# Selecting one of the crystals that contain silicon by its mean nearest-neighbour distance

Out of 8 crystals that contain silicon, I want one whose mean nearest-neighbour distance comes to 2.27 Å within 0.03 Å. The calculations use HSE06 in the unnamed plane-wave code, and I do them for one candidate at a time.

I start from the mean atomic mass, which is available for all candidates:

```
candidate   structure  mean atomic mass (u)
Pt4Si3Ge5       P-43m                102.31
Si6GeC5          P31m                 25.10
Ni2Pt2SiGe       P4mm                101.38
Y3Si5N9O         Pbcm                 30.51
CdCuAgSiS4        I-4                 55.02
ZrSiO4       I4_1/amd                 30.55
SiSnAs2         I-42d                 74.16
ZnGa2SiAs4      I-42m                 66.57
```

I picked the candidate using earlier results for crystals that contain silicon, where the mean nearest-neighbour distance is mostly larger when the mean atomic mass is higher.

I began with Pt4Si3Ge5. Its mean nearest-neighbour distance comes out as 2.54 Å. The value lies above the target, which points to a lower mean atomic mass. The next candidate is SiSnAs2, with 74.16 u, and it yields 2.50 Å. That is too high, so the next candidate should have a lower mean atomic mass. I chose CdCuAgSiS4, whose mean atomic mass is 55.02 u. It gives 2.27 Å. This is the crystal I was looking for, so the search ends here.